Finding the biaxial strain in the (0001) plane that gives GeSn2Se3 (P-3m1) the wanted density

The goal is a density of 5.821 g/cm³ for GeSn2Se3 (P-3m1), with a tolerance of 0.007 g/cm³, and the setting we vary is the biaxial strain in the (0001) plane. Each run is a rev-vdW-DF2 calculation in CP2K. Runs exist for -2.25, -1.5, -0.75 and 0 %. Those are the only settings we can pick from.

At 0 %, the first calculation comes out at 5.678 g/cm³.

The value so far is too low. We know that stretching a crystal usually lowers its density, so the next setting should lie on the side that corrects this. That points to -0.75 %, which gives 5.725 g/cm³.

A linear estimate from the last two points puts the target near -2.28 %. So we go to -2.25 %, the closest available setting, and get 5.822 g/cm³.

That is within the tolerance, so the search ends here, after three runs.